Let's find which of 13 crystals that contain hafnium reaches a formation energy of −2.156 eV/atom, within 0.080 eV/atom. The formation energy of each candidate comes from r2SCAN+rVV10 in VASP, one at a time.

Earlier calculations give us the mean nearest-neighbour distance for each candidate. They are collected here:

| candidate | mean nearest-neighbour distance (Å) |
|---|---|
| HfTeSe (P6_3mc) | 2.75 |
| Ce2HfO6 (P-3m1) | 2.23 |
| HfMoN2 (P-3m1) | 2.22 |
| MgHfGe2O5 (P3m1) | 2.01 |
| ZrHfS4 (P3m1) | 2.55 |
| Zr3HfSe8 (P-4m2) | 2.67 |
| Zr2HfSnSe8 (C2/m) | 2.67 |
| HfPdTe4 (P2/m) | 2.77 |
| HfTiSe2S2 (Cm) | 2.50 |
| Hf3GeO8 (Pm-3m) | 2.13 |
| HfSeS (Pm) | 2.58 |
| ZrHfN2 (P-6m2) | 2.27 |
| HfTiPb2O6 (P4/mmm) | 2.14 |

The choice is guided by earlier results for crystals that contain hafnium, in which a larger mean nearest-neighbour distance mostly came with a higher formation energy.

We start with HfMoN2, and its formation energy comes out at −1.086 eV/atom. Too high. We go to a smaller mean nearest-neighbour distance and take MgHfGe2O5, whose mean nearest-neighbour distance is 2.01 Å. That gives −2.158 eV/atom. This result falls within the tolerance, which makes this crystal the one being looked for.